# Biaxial strain in the (001) plane required for a target mean nearest-neighbour distance in NbWMo (Fmm2)

The biaxial strain in the (001) plane that brings the mean nearest-neighbour distance of NbWMo (Fmm2) to 2.718 Å ± 0.001 Å is sought, using PET-OMat-S in UPET. Calculations can be set up at 0, +1.2, +2.4 and +3.6 % and at no other settings.

The first run, at +2.4 %, gives 2.726 Å. Above target, direction unknown. Next run at +1.2 %: 2.735 Å.

A linear estimate from the last two runs puts the target at about +3.5 %. The run at +3.6 %, the closest setting, gives 2.718 Å. With this result inside the tolerance, the search ends. It took three runs.